Goal: find the strain along [1-100] under uniaxial stress that brings the volume per atom of CuCl (wurtzite) to 19.87 Å³, give or take 0.01 Å³. Method: PBE, code: the unnamed code. Runs are possible only at -1.6, -0.8, 0, +0.8 and +1.6 %.

At 0 % the result is 19.96 Å³. Our last value was too high, and since stretching a crystal usually gives it more volume, we know where to look next. The run at -1.6 % gives 19.87 Å³. That meets the target of 19.87 Å³ within the tolerance, so no further runs are needed.